At what number of layers does the electron affinity of GeSe (Pnma) reach 3.704 eV, to within 0.020 eV? Calculations with optB88-vdW in VASP answer the question. The structures used here come from an earlier relaxation with rev-vdW-DF2, a different method from the one used for the values. Only certain settings are open to the calculations here, namely 1, 2, 3 and 4 layers.

A first calculation at 1 layer comes out at 3.532 eV.
The search began at an extreme setting, and the result came out too low. That leaves settings on one side only. Trying 2 layers next gives 3.716 eV.
This falls within the tolerance of the target, and the search ends after two runs.